Al5Ga3Sb4As4 (Cm): share of Ga replaced by In needed for a given lattice parameter b

Target: a lattice parameter b of 8.420 Å (within 0.010 Å) for Al5Ga3Sb4As4 (Cm). The share of Ga replaced by In is varied and each setting is calculated with SevenNet-l3i5+D3(BJ) in SevenNet. The entries for this crystal cover 0, 33.3, 66.7 and 100 % and no other settings.

First run: 0 %, giving 8.386 Å. A value below the target at the end of the range leaves only one direction open. The run with 66.7 % comes next and gives 8.509 Å.

Drawing a straight line through the last two runs puts the target near 18 %. The closest available setting is 33.3 %, which gives 8.453 Å. The target of 8.420 Å lies between the results for 0 % and 33.3 %, which are neighbouring settings, but neither result is within the tolerance. The closest is 33.3 %, with 8.453 Å. A straight line between the two results reaches the target at about 17 %.